We look for the biaxial strain in its plane that brings the film height of AgF (single layer) to 2.641 Å, within 0.009 Å, calculating each setting with LAK in VASP. We can only run the calculations at -2, -1, 0, +1 and +2 %.

At +2 %, the first result is 2.594 Å. The value from the first run, made at the extreme setting, is too low. With only one direction left, we take +1 % next. The result is 2.646 Å. That result is close enough to the target of 2.641 Å, and we stop after two runs.